This section describes a search for the share of Ge replaced by Pb at which the calculated density of HfFeGe (P-62m) equals 12.4 g/cm³ within 0.1 g/cm³. All runs used PBEsol as implemented in VASP. Runs are available at 0, 33.3, 66.7 and 100 % and at no other settings.

Starting at 100 %, we obtain 13.3 g/cm³. Since the first run was made at an extreme setting and the value obtained was too high, the remaining settings all lie on one side. Of these, 66.7 % is the next, and it gives 12.6 g/cm³. This moves towards the target but does not reach it. Continuing in the same direction to 33.3 % yields 12.3 g/cm³. As this falls within the tolerance, the search stops, having taken three runs in total. An interpolation of the results places the exact target of 12.4 g/cm³ at about 44.4 %.